Finding the biaxial strain in the (0001) plane at which GeO2 (P3_121) reaches a target maximum zone-centre phonon frequency without LO shift

I looked for the biaxial strain in the (0001) plane that brings the maximum zone-centre phonon frequency without LO shift of GeO2 (P3_121) to 940.8 cm⁻¹, within 0.6 cm⁻¹, using r2SCAN+D3(BJ) in the unnamed code and trying one setting after another. Runs are possible only at -3, -1.5, 0, +1.5 and +3 %, so that is the set of settings to choose from.

At +3 %, the first calculation came out at 948.4 cm⁻¹. With the first run at the very end of the range and its value too high, there was just one direction left to go. 0 % came next and gave 942.7 cm⁻¹. Drawing a straight line through the last two results puts the target at roughly -1.0 %. The closest setting I could use was -1.5 %, and there the result was 939.7 cm⁻¹. The search ended without a match. The target of 940.8 cm⁻¹ lies between the results for the neighbouring settings -1.5 % and 0 %, but neither comes within the tolerance. -1.5 % is the closer one, giving 939.7 cm⁻¹. Interpolating linearly between the two, the target would be reached at about -1.0 %.